Here we search 15 crystals that contain zinc for one whose band gap comes to 1.282 eV within 0.100 eV. Calculations with TPSS in VASP 6.6.1 are run for one candidate at a time. Before these calculations, the structures had been relaxed with another method, r2SCAN. Here are the candidates with their mean atomic mass, which is known in advance.

```
candidate     structure  mean atomic mass (u)
MgZnCd2Te4           Cm                   103
ZnRh2O4          spinel                    48
MgZn5Se3S3         P3m1                    57
Mg2Zn2SiSnO8       C2/m                    32
Zn3SeS2            P3m1                    57
ZnCdHg2Se2S2       Pmm2                   100
Ca2ZnN2          I4/mmm                    35
Mg3Zn3Se4S2      Pmn2_1                    54
Zn3Se2S           I-4m2                    64
ZnCu2PbS4          Ama2                    66
Mg2ZnNiF8           P-1                    27
Ta2ZnO6        P4_2/mnm                    58
MgZnCd2Se4           Cm                    79
HfZn3            I4/mmm                    94
Zn6Te4SeS            P3                    84
```

To choose among the candidates, we relied on a trend seen in earlier results for crystals that contain zinc: a higher mean atomic mass mostly goes with a smaller band gap.

1. Our first choice is Zn3Se2S, with a calculated band gap of 1.697 eV.
2. We need to bring the value down, so the next crystal should have a higher mean atomic mass. We pick MgZnCd2Se4 (79 u) and get 1.253 eV.

The crystal MgZnCd2Se4 meets the target with 1.253 eV, after two runs.